The aim is to find the biaxial strain in the (001) plane at which the Fermi velocity of TiNb2Re (P2/m) reaches 4.13 ×10⁵ m/s, within 0.02 ×10⁵ m/s. Calculations with PBE in FLEUR are used to answer this. Structural relaxation was carried out in advance with PBEsol, and the values were calculated for those structures. Only the settings -2.4, -1.2, 0, +1.2 and +2.4 % were available for the runs.

At 0 %, the first calculation gives a value of 4.00 ×10⁵ m/s. To learn which way the value moves, a second run is made at +1.2 %, since the result so far is too low. This run gives 4.08 ×10⁵ m/s. A linear estimate from the last two results places the target near +1.9 %, so the next run is at +2.4 %, the closest available setting. It yields 4.14 ×10⁵ m/s. That value is close enough to the target of 4.13 ×10⁵ m/s, and no further runs are needed.